Dependence of the strain normal to the plane of NaAlSi (P4/nmm) on biaxial strain in the (110) plane

The question is which biaxial strain in the (110) plane brings the strain normal to the plane of NaAlSi (P4/nmm) to −0.4 %, within 0.1 %. It is answered by PBE calculations carried out with VASP. Runs are available at -1, -0.5, +0.5 and +1 % and at no intermediate or further settings.

The first calculation is done at −1 % and gives 0.8 %. It is known that a crystal that is stretched in a plane usually gets thinner across it. With the current value too high, this points to −0.5 % as the next setting. The run gave 0.4 %. The straight line through the two most recent results crosses the target at about +0.50 %. At +0.5 %, the nearest setting available, the result is −0.4 %. The result is within the tolerance, which ends the search. In total, three runs were needed.